Which of 9 films that contain oxygen has an electron affinity of 3.34 eV, within 0.10 eV? The electron affinity is calculated with PBE in VASP, one candidate at a time. Structures come from a prior relaxation with PBEsol. Earlier calculations give the band gap of each candidate:

| candidate | crystal structure | film | band gap (eV) |
|---|---|---|---|
| CdSnO3(0001) | R-3 | 5.0 Å | 2.025 |
| HfTiO4(001) | P2/c | 5.0 Å | 2.850 |
| InCu3O2(0001) | R-3m | 13.0 Å | 0.319 |
| Al2GaInO6(10-10) | P-3m1 | 11.0 Å | 1.673 |
| GaInO3(100) | C2/m | 6.4 Å | 2.027 |
| SnO2(0001) | P3_221 | 6.3 Å | 1.465 |
| MgSiO3(100) | – | 12 Å, O at the surface | 4.596 |
| Al2Ge2O7(001) | C2/c | 4.6 Å | 3.306 |
| TiSiO4(100) | Cmmm | 9.4 Å | 0.729 |

The choice draws on earlier results for films that contain oxygen: there, a larger band gap usually comes with a smaller electron affinity. The first run, on TiSiO4(100), yields 6.72 eV. A larger band gap should lower the result, so MgSiO3(100) (4.596 eV) follows and gives 3.10 eV. This is too low, so the next candidate has a smaller band gap: Al2Ge2O7(001), at 3.306 eV. It gives 3.29 eV. This is the crystal the search was looking for.